The target is a mean nearest-neighbour distance of 2.623 Å, within 0.005 Å. There are 11 crystals of space group P-4m2 to choose from. Each is calculated in turn with EAM in LAMMPS 22 Jul 2025.

The following table lists the candidates with their mean atomic mass, known beforehand.

| candidate | mean atomic mass (u) |
|---|---|
| FeCo3Ni3Pt | 75 |
| Fe2Ni3Au3 | 110 |
| Co3Ni3Cu2 | 60 |
| Fe2Co3Pt3 | 109 |
| W7Mo | 173 |
| AlFeCo3Pd3 | 72 |
| TaPt2W5 | 186 |
| Fe2Co2Ni7Cu | 59 |
| Fe2Co3Ni3 | 58 |
| FeCo2Ni4Pd | 64 |
| Fe2Co3Pd3 | 76 |

For crystals of space group P-4m2, earlier results link the mean atomic mass and the mean nearest-neighbour distance. A higher mean atomic mass mostly means a larger mean nearest-neighbour distance. The choice of candidates follows this rule.

1. The search begins with Fe2Co3Pd3. Its mean nearest-neighbour distance is 2.593 Å.
2. The value falls short of the target. Fe2Co3Pt3, whose mean atomic mass is higher at 109 u, is calculated next. It gives 2.567 Å.
3. For Fe2Co3Pt3, the value moved away from the target. The rule of thumb fails here, and the mean atomic mass alone does not decide the result. The search continues. Since the value is too low, we move to a higher mean atomic mass. The candidate is W7Mo (173 u), which gives 2.622 Å.

This crystal is the one we looked for. The search ends here.